### Choosing the pressure that gives V2FeAu (P4/mmm) a wanted lattice parameter a

The question here is at which pressure the lattice parameter a of V2FeAu (P4/mmm) reaches 3.1307 Å, within 0.0030 Å, and we answer it with PBEsol calculations in VASP 6.6.1. Now, runs can be done at 0, 4, 8, 12 and 16 GPa, but not at any other setting.

We start at 8 GPa, which gives 3.0924 Å.

The value so far is too low, and since pressure usually shortens the lattice parameters, the next setting to try is 4 GPa, which gives 3.1098 Å.

From the last two runs, a straight line suggests about −0.8 GPa. So 0 GPa is next, being the nearest we have, and it comes out at 3.1289 Å.

So we have hit the target of 3.1307 Å within the tolerance, and it took three runs in total.